The question is at which strain along [0001] under uniaxial stress the isotopically pure lattice thermal conductivity at 300 K of LiAlO2 (R-3m) reaches 33 W/(m K), within 1 W/(m K). I answered it with PBEsol calculations in VASP 6.6.1. We can run the calculations at -4.5, -3, -1.5 and 0 % and at no other setting.

The first run, at 0 %, gives 25 W/(m K). The opening run was at the limit of the settings and gave too low a value. All other settings are therefore on the same side, and -3 % came next. It returned 30 W/(m K). Drawing a straight line through the last two results gives roughly -4.8 %. The next run is at -4.5 %, the nearest available setting, and gives 33 W/(m K). The value is acceptably close to 33 W/(m K), so no further runs are needed.